The pressure at which HgAsI2N (Amm2) reaches a set minimum direct gap

Runs with rev-vdW-DF2 in VASP are used to find the pressure at which HgAsI2N (Amm2) reaches a minimum direct gap of 1.21 eV. A deviation of up to 0.02 eV is accepted. Calculations are available only at 0, 1.5, 3 and 6 GPa.

The search starts at 0 GPa. The result is 1.24 eV. The first run used an extreme setting. Its value was too high. Only settings on one side remain. The next run uses 3 GPa. It gives 1.01 eV. The results at 0 GPa and 3 GPa bracket the target. A run at 1.5 GPa lies between them. It yields 1.16 eV. Between 0 GPa and 1.5 GPa there is no further setting. Their results enclose the target of 1.21 eV. Neither lies within the tolerance. 0 GPa is closest, with 1.24 eV. The target would be reached at about 0.6 GPa on a straight line.

For reference, the following table gives every run in the order in which it was made.

| pressure (GPa) | minimum direct gap (eV) |
|---|---|
| 0 | 1.24 |
| 3 | 1.01 |
| 1.5 | 1.16 |